# A crystal with the wanted maximum zone-centre phonon frequency without LO shift among crystals that contain indium

Goal: find which of 13 crystals that contain indium has a maximum zone-centre phonon frequency without LO shift of 178 cm⁻¹, within 20 cm⁻¹. Candidates are calculated one at a time with PET-MAD-S 1.6+D3(BJ) in UPET 0.3.1. Earlier calculations have already provided the mean nearest-neighbour distance of every candidate:

| candidate | structure | mean nearest-neighbour distance (Å) |
|---|---|---|
| AlInSbAs | R3m | 2.54 |
| In2BiSbTe6 | Cm | 2.96 |
| In3TeSeS | Cm | 2.62 |
| GaIn4As5 | Imm2 | 2.56 |
| ScAl2InN4 | I-4m2 | 2.03 |
| LiIn3P2Te2 | P-4m2 | 2.61 |
| AlGaIn2Sb4 | Cm | 2.69 |
| In2AsP | P-4m2 | 2.57 |
| Al2Ga2InP5 | Cm | 2.37 |
| InTe | R3m | 2.82 |
| Ga5InTe6 | Cm | 2.58 |
| Al2InAsP2 | P3m1 | 2.39 |
| Sc5InN6 | C2/m | 2.23 |

Earlier results show that for crystals that contain indium the mean nearest-neighbour distance and the maximum zone-centre phonon frequency without LO shift mostly move in opposite directions: a larger mean nearest-neighbour distance, a lower maximum zone-centre phonon frequency without LO shift. The choice follows this rule.

Ga5InTe6 comes first and gives 286 cm⁻¹. Too high. We move to a larger mean nearest-neighbour distance and take AlGaIn2Sb4 (2.69 Å), which gives 313 cm⁻¹. With AlGaIn2Sb4, the value moved away from the target despite the guide, so mean nearest-neighbour distance does not account for everything. Further candidates follow. Since the value is too high, we pick In2BiSbTe6, whose mean nearest-neighbour distance is larger at 2.96 Å. The result is 173 cm⁻¹. The target of 178 cm⁻¹ is met, and the search ends with this crystal.